The Fermi velocity of ScS (rock salt) should reach 7.140 ×10⁵ m/s, within 0.020 ×10⁵ m/s. The biaxial strain in the (111) plane needed for this is found by PBE calculations in CP2K. Results can be obtained for 0, +1.5, +3 and +4.5 %, but not for intermediate or other settings.

The run at 0 % comes first and gives 7.308 ×10⁵ m/s.

With the value of the first run too high at the extreme setting, the search can proceed in one direction only. It continues with +1.5 %, giving 7.154 ×10⁵ m/s.

The result meets the target of 7.140 ×10⁵ m/s within tolerance, so the search stops here, after two runs.